Screening films with (110) faces for a target electron affinity

Problem: which of 11 films with (110) faces has an electron affinity of 3.8 eV, to within 0.1 eV? We calculate the electron affinity with PBE0@PBE in GPAW 26.7.0, one candidate at a time. The structures used here were not relaxed with the same method: they had been relaxed with PBE beforehand. From earlier calculations we have the following values of band gap for the candidates.

| candidate | crystal structure | film | band gap (eV) |
|---|---|---|---|
| Rb2BrCl(110) | P4/mmm | 5.8 Å | 5.8 |
| MgO(110) | rock salt | 7.5 Å | 4.2 |
| InAlN2(110) | I-42d | 8.4 Å | 2.6 |
| Al2O3(110) | C2/m | 5.7 Å | 6.4 |
| TaAlO4(110) | C2/m | 10.9 Å | 6.4 |
| ZrSiO4(110) | I4_1/amd | 7.1 Å | 6.9 |
| NbBO4(110) | I4_1/amd | 8.9 Å | 5.4 |
| GaP(110) | zinc blende | 3.9 Å | 3.3 |
| B7As2P5(110) | – | 11 Å, As at the surface | 1.8 |
| LaNO4(110) | I4_1/amd | 10.0 Å | 6.1 |
| HfGeTe4(110) | Cmc2_1 | 3.8 Å | 2.7 |

Earlier results for films with (110) faces show that those with a larger band gap mostly have a smaller electron affinity. We use this to decide which candidate to try next. Starting with GaP(110), we find an electron affinity of 3.1 eV. With the value too low, the next choice is B7As2P5(110), which has a smaller band gap of 1.8 eV and gives 4.2 eV. Drawing a straight line through the last two results, we expect the target at a band gap of roughly 2.3 eV. We take InAlN2(110) (2.6 eV) and obtain 3.8 eV. We have found the crystal we were looking for, after three runs.